SiO2 (C222_1): solving for the biaxial strain in the (100) plane that yields a given density

This search looks for the biaxial strain in the (100) plane that brings the density of SiO2 (C222_1) to 2.21 g/cm³ within 0.01 g/cm³, using VASP with PBEsol. You can choose from -2.4, -1.6, -0.8 and 0 %. Other settings cannot be run.

To begin, we calculate at −1.6 %. The result is 2.25 g/cm³.

The current result is too high. It is known that stretching a crystal usually lowers its density, so the search continues with −0.8 %. This gives 2.21 g/cm³.

The result falls within the tolerance, which completes the search.